The question is at which pressure the maximum zone-centre phonon frequency without LO shift of Mg2FeH6 (Fm-3m) reaches 2053.3 cm⁻¹, within 7.0 cm⁻¹. This can be answered with calculations using PBEsol in Quantum ESPRESSO 7.5. Of all the settings one might want, only 0, 5, 10 and 20 GPa can actually be computed.

A first run at 10 GPa comes out at 1992.1 cm⁻¹.

The result falls short of the target, but one point gives no direction. A run at 20 GPa gives 2052.1 cm⁻¹. That counts as a match for the target, and the search is finished after two runs.